A target elastic constant C13 among crystals of space group P3m1

The aim is an elastic constant C13 of 41.41 GPa, within 3.00 GPa, among 13 crystals of space group P3m1. Each candidate gets its own PBE calculation in Quantum ESPRESSO. From earlier runs, the mean nearest-neighbour distance of each candidate is as follows.

```
candidate   mean nearest-neighbour distance (Å)
HgSiPN                                   2.0027
ZnCd2TeSe2                               2.6153
ZnCd2Te3                                 2.7728
ZnCdSeS                                  2.4415
LuBiO3                                   2.2875
YScInN3                                  2.3301
B3SbAsP                                  2.0498
MgZn2CdO4                                2.0142
Zn2CdHgS4                                2.4334
YScAlN3                                  2.2286
YGaN2                                    2.0435
MgZn2CdS4                                2.3972
YScGaN3                                  2.2624
```

Within crystals of space group P3m1, earlier results mostly pair a larger mean nearest-neighbour distance with a lower elastic constant C13. The selection follows this.

Starting with MgZn2CdO4, the result is 87.09 GPa. The result lies above the target, so the search moves to a larger mean nearest-neighbour distance. MgZn2CdS4, at 2.3972 Å, gives 40.65 GPa. That matches the target within tolerance, and the search ends with this crystal.